For In2Te3 (R-3m), the shear strain between [1-100] and [11-20] is to be found at which the mean nearest-neighbour distance comes to 2.9833 Å, with a tolerance of 0.0020 Å. The runs are done with rVV10 in the unnamed code. No settings other than 0, +2.25, +4.5 and +6.75 % are accessible for the runs.

The search is started at 0 %, where 3.0106 Å results.

Too high a value was returned by the first run, made at an extreme setting. This left settings on a single side, of which +4.5 % was taken next. It gave 2.9821 Å. The target of 2.9833 Å is reached within the tolerance. No further settings were tried.